This entry determines the biaxial strain in the (001) plane at which Ni2Cu3Ag (Pm) attains a density of 9.43 g/cm³, within a tolerance of 0.03 g/cm³. The calculations use PBEsol and were run in GPAW. Calculations can be performed only at the following settings: -1.2, 0, +1.2 and +2.4 %.

The first run, at 0 %, gives 9.63 g/cm³. The next run uses +1.2 % and gives 9.49 g/cm³. This setting was chosen because the value so far was too high, and stretching a crystal usually lowers its density. The previous step was in the correct direction but insufficient. Continuing to +2.4 % gives 9.35 g/cm³. Between the adjacent settings +1.2 % and +2.4 % the result passes the target of 9.43 g/cm³, yet neither falls within the tolerance. Interpolating linearly gives about +1.7 % as the point where the target would be reached. Of the two, +1.2 % comes closest, at 9.49 g/cm³.